Target: a minimum direct gap of 2.55 eV for AgBi2S3Cl (P2_1/m), within 0.01 eV. Setting: biaxial strain in the (001) plane. Method: PBE0@PBE in GPAW. We used structures relaxed with PBEsol. Calculations are available only at -1, 0, +1 and +2 %.

The search begins at 0 %, with a result of 2.63 eV. Too high so far. With one run, the way is unclear. We test -1 %, which gives 2.73 eV. A straight line through the last two points meets the target near +0.8 %. We take +1 %, the nearest setting, which gives 2.55 eV. It matches the target of 2.55 eV within the tolerance. No further runs are needed.